We have 13 crystals of space group R32 and want one whose density is 11.8 g/cm³, give or take 0.2 g/cm³. The density is calculated with UPET 0.3.1 at the PET-OMat-S level, one crystal at a time. We can make use of the mean atomic mass, which is known for every candidate and given in this table.

```
candidate  mean atomic mass (u)
Ag5Bi                     124.7
Zn5CdO6                    44.6
Au5Sb                     184.4
Mn3Fe8Co                   55.9
Cr3Mo3Si2                  62.5
NaLiTa2O6                  48.8
LaYAl2O6                   37.8
Zn5Si                      59.2
Cr3Mo3Sn2                  85.2
In5Au6Bi                  163.7
GaInO3                     46.5
Cr3Mo3Ge2                  73.6
Ba3SrSi8                   60.4
```

We can use earlier results for crystals of space group R32 here: those with a higher mean atomic mass mostly have a higher density, so this guides the choice.

We begin with NaLiTa2O6, which gives a density of 7.0 g/cm³. The result is below the target, so the next candidate should have a higher mean atomic mass. We choose Ag5Bi, with 124.7 u, and get 10.3 g/cm³. Using a linear estimate from the last two results, the target should lie at a mean atomic mass of about 159.2 u. The nearest candidate left is In5Au6Bi, at 163.7 u, which gives 11.4 g/cm³. A linear estimate from the last two results suggests a mean atomic mass of about 177.9 u. Among those left, Au5Sb is nearest at 184.4 u. Its result is 16.0 g/cm³. Let us take stock after four runs. The results and the rule we followed both point to mean atomic mass between 163.7 u and 184.4 u for the crystal we are looking for. Unfortunately, no untried candidate lies in that window, and so we stop. For the record, In5Au6Bi came closest, with 11.4 g/cm³.